## Biaxial strain in the (100) plane and the band gap of ZrHfTiSiO8 (P2)

The aim of this series of runs is to find the biaxial strain in the (100) plane at which the band gap of ZrHfTiSiO8 (P2) reaches 4.835 eV, within 0.006 eV. Each run is a GLLB-SC calculation in GPAW. Structural relaxation was done in a separate, earlier step with r2SCAN, and the values here were computed on the resulting structures. Because runs are possible only at -2, -1, 0, +1 and +2 %, any setting outside this list lies beyond what the data set can address.

Starting at −1 %, the value obtained is 4.901 eV. The result is too high, but one run cannot show which way the setting should change, so the next calculation is done at −2 %. It gives 4.911 eV. The last change went the wrong way. A run on the other side, at +1 %, returns 4.852 eV. A linear estimate from the last two runs places the target near +1.9 %, so the next run is made at the nearest available setting, +2 %. It yields 4.821 eV. Between the neighbouring settings +1 % and +2 % the result passes the target of 4.835 eV, but neither of them lands within the tolerance, and no setting satisfies the search. The nearest result belongs to +2 %, with 4.821 eV. Interpolating linearly between the two gives an estimate of about +1.5 %.